Among 11 crystals of four elements, we seek one whose effective electron mass is 0.409 mₑ within 0.020 mₑ, calculating candidates one by one with PBE in VASP. The table below lists the band gap of each candidate, taken from calculations carried out previously.

| candidate | band gap (eV) |
|---|---|
| MgPbSeS (Pmm2) | 0.39 |
| SrLa2SnO6 (R32) | 1.61 |
| YSc2Ga2N5 (R-3m) | 1.00 |
| CaMg2AsN (C2/m) | 0.63 |
| LaSc2SbO6 (R32) | 1.18 |
| Si3GeSn2N8 (C2) | 1.69 |
| AlIn7As2P6 (C2) | 0.45 |
| LaScAs2O8 (I-4m2) | 3.33 |
| KCaIBr2 (Pmma) | 3.34 |
| AlGa2In3N6 (P1) | 0.78 |
| Ge5Te2SeS2 (I4mm) | 0.37 |

The choice is guided by earlier results for crystals of four elements, in which the effective electron mass is mostly larger where the band gap is larger. We begin with SrLa2SnO6, which gives 0.538 mₑ. To lower the result, a candidate with a smaller band gap is needed, and AlGa2In3N6 (0.78 eV) is calculated next, giving 0.099 mₑ. The two most recent results, taken as lying on a straight line, indicate a band gap of approximately 1.37 eV. LaSc2SbO6, with 1.18 eV, is closest to this and yields 0.503 mₑ. A linear estimate places the target at a band gap of about 1.09 eV, and the remaining candidate nearest to it is YSc2Ga2N5, whose band gap is 1.00 eV. Its result is 0.420 mₑ. This is the crystal that was looked for, and no further candidates need be examined.